Finding the thickness of a film with (010) faces that gives Ta2NbCN2 (Amm2) the wanted mean nearest-neighbour distance

I need the thickness of a film with (010) faces at which Ta2NbCN2 (Amm2) has a mean nearest-neighbour distance of 2.05 Å, with a tolerance of 0.01 Å. To find it I ran PET-MAD-S 1.6 calculations in UPET 0.3.1 at several settings. The settings open to me are 4.6, 9.2, 13.8 and 18.5 Å. Nothing in between can be run.

Starting point: 4.6 Å, with a result of 2.01 Å. I began at one end of the available settings. The value was too low, so the only settings left to try were on one side, and I continued with 13.8 Å. It gave 2.07 Å. Since the target falls between the values at 4.6 Å and 13.8 Å, I chose 9.2 Å, which lies between them, and got 2.05 Å. The result is within tolerance of the target, so no further runs are needed. Total: three runs.